At which pressure does the volume per atom of NiB (Cmcm) reach 7.66 Å³, within 0.02 Å³? We answer this with PBEsol calculations in VASP. The accessible settings are restricted to 0, 3, 6, 9 and 12 GPa.

At 6 GPa, the initial calculation yields 7.69 Å³. The value obtained so far is too high. It is known that pressure lowers the volume per atom, so the search moves to 12 GPa and obtains 7.54 Å³.

The target lies between the results at 6 GPa and 12 GPa, so 9 GPa is next. It gives 7.61 Å³. The target of 7.66 Å³ is bracketed by the neighbouring settings 6 GPa and 9 GPa, and no setting lies in between. Of the two, 6 GPa comes closer with 7.69 Å³, still outside the tolerance. Linear interpolation suggests about 7.1 GPa.